The task was to find, among 11 films that contain tin, one whose ionisation energy was 6.05 eV within 0.10 eV. Candidates were calculated one at a time with PBE in Quantum ESPRESSO. Values of band gap for all candidates were already available from earlier calculations:

| candidate | crystal structure | film | band gap (eV) |
|---|---|---|---|
| PtSnSe(001) | P2_13 | 9.5 Å | 0.43 |
| MgSnO3(0001) | R-3 | 19.0 Å | 2.72 |
| SnS2(110) | I-42d | 10.8 Å | 1.48 |
| Cd2SnF6(100) | I4/mmm | 4.0 Å | 1.82 |
| SnPbO2(110) | Imma | 7.9 Å | 1.42 |
| SnPb2SeS2(010) | Cm | 4.3 Å | 1.45 |
| Ge4SnTe4S(11-20) | R3m | 8.4 Å | 0.77 |
| GeSnO4(001) | P2_1/c | 5.1 Å | 1.06 |
| SnSiO4(110) | C222_1 | 10.5 Å | 2.43 |
| GeSn(10-10) | P-3m1 | 3.8 Å, H-capped | 0.37 |
| SnF2(001) | P4_12_12 | 6.3 Å | 2.81 |

We relied on a trend seen earlier for films that contain tin, where those with a larger band gap mostly also had a higher ionisation energy.

The search began with SnPb2SeS2(010), at 4.65 eV.

Too low: the next choice was SnSiO4(110), whose band gap was larger at 2.43 eV. The result was 8.29 eV.

From a straight line through the two latest results, the target lay near a band gap of 1.83 eV. We took Cd2SnF6(100), at 1.82 eV, and obtained 6.01 eV.

With this result the crystal was identified, and the search was complete.